PBE calculations in VASP 6.6.1 are used to find the biaxial strain in the (010) plane at which FeNiB (Fmmm) has a density of 8.085 g/cm³, to within 0.010 g/cm³. The available settings are -3, -2, -1 and 0 %, and no runs can be made at other values.

The first run, at −2 %, gives 7.987 g/cm³. Current value: too low. It is known that stretching a crystal usually lowers its density. This points to −3 % as the next setting, and it gives 8.081 g/cm³. That is near enough to 8.085 g/cm³, so the search ends after two runs.